Screening crystals that contain sulfur for a specified volume per atom

Among 10 crystals that contain sulfur, one is sought whose volume per atom lies within 0.300 Å³ of 22.605 Å³. Each candidate is calculated in turn with optB88-vdW+U in VASP. Known mean atomic mass of the candidates:

```
candidate     mean atomic mass (u)
Zn3HgSeS3                       71
Hg3TeS2                        132
Zn2Pb2Te2SeS                   114
Zn3TeS2                         65
Zn2Be2Te2SeS                    64
MgZn3SeS3                       49
Cd3TeS2                         88
Zn2Cd2Te2SeS                    90
Zn2Hg2Te2SeS                   112
Zn3CdSeS3                       60
```

Within crystals that contain sulfur, the mean atomic mass and the volume per atom have so far tended to rise together, those with a higher mean atomic mass mostly having a larger volume per atom. This informs the selection.

1. First to be calculated is Zn3CdSeS3, with 21.674 Å³.
2. Too low. Moving to a higher mean atomic mass, the search takes Zn3TeS2, whose mean atomic mass is 65 u, and obtains 22.560 Å³.

That identifies the crystal in question, and the search stops here.